To find the share of In replaced by Zr at which InN (rock salt) has a density of 7.2 g/cm³, within 0.1 g/cm³, a series of PBE calculations was run in the unnamed code. Runs can be performed at 0, 25, 50, 75 and 100 %, and at no settings in between.

We start at 75 %, where the calculation yields 7.4 g/cm³. The value is above the target. Since one run alone does not indicate the direction, a second calculation follows at 50 %, yielding 7.5 g/cm³. The last step took the value further from the target, so 100 %, on the other side, is tried next, with a result of 7.2 g/cm³. The result lies within the tolerance, and the search is complete after three runs.